This search looks for the pressure at which the density of K2Li2AsBr (R3m) equals 2.304 g/cm³, to within 0.020 g/cm³. All runs are done with PBEsol in the unnamed code. The search is limited to the settings 0, 0.5, 1 and 2 GPa, since runs are possible there and nowhere else.

Starting at 0 GPa, the calculation gives 2.099 g/cm³.
The current result is too low, and pressure raises the density. The search therefore continues with 1 GPa, which gives 2.237 g/cm³.
The direction was right, but the step was too short. Going further to 2 GPa gives 2.354 g/cm³.
The target of 2.304 g/cm³ lies between the results for 1 GPa and 2 GPa, which are neighbouring settings. Neither result is within the tolerance. The closer one is 2 GPa, with 2.354 g/cm³. A straight line between the two results reaches the target at about 1.57 GPa.